# Searching among arsenic-doped crystals for a given substitution energy

We search 8 arsenic-doped crystals for a substitution energy of 1.184 eV, allowing a deviation of 0.050 eV. The calculations, one candidate at a time, use MACE-MPA-0+D3(BJ) in MACE 0.3.16. The table below lists the change in volume per atom of every candidate, taken from earlier calculations.

| candidate | crystal structure | defect | change in volume (%) |
|---|---|---|---|
| WSeS | P-3m1 | As-doped, cell of 24 atoms | −0.6 |
| GaInTeSe | R3m | As-doped, −2.4% biaxial strain in the (0001) plane, cell of 28 atoms | −0.9 |
| W2Te2SeS | P3m1 | As-doped, cell of 24 atoms | 0.7 |
| Mo4Se7S | P3m1 | As-doped, cell of 36 atoms | −0.4 |
| Ca3SnO | Pm-3m | As-doped, cell of 40 atoms | −0.9 |
| ZnHgTeS | Pmm2 | As-doped, cell of 32 atoms | −1.5 |
| WS2 | P6_3/mmc | As-doped, +2.4% biaxial strain in the (0001) plane, cell of 24 atoms | 0.6 |
| Ga2InN3 | R3 | As-doped, cell of 24 atoms | 6.5 |

Among arsenic-doped crystals, earlier results show that the substitution energy is mostly higher when the change in volume per atom is larger, which gives us a sensible order in which to test the candidates.

1. We start with As-doped ZnHgTeS, whose substitution energy comes out as 0.457 eV.
2. That falls short of the target, so we move to As-doped W2Te2SeS, which has a larger change in volume per atom of 0.7 %. The calculation gives 1.409 eV.
3. From the last two results, a linear estimate gives a change in volume per atom of roughly 0.2 %. Among the candidates left, As-doped WS2 is nearest with 0.6 %. The result is 1.702 eV.
4. The result for As-doped WS2 moved away from the target, against the rule of thumb, so the change in volume per atom is not all that counts. We continue the search. Since we are above the target, the next candidate should have a smaller change in volume per atom. We choose As-doped GaInTeSe, whose change in volume per atom is −0.9 %, and get 1.218 eV.

This crystal is therefore the one we were looking for, and the search ends here.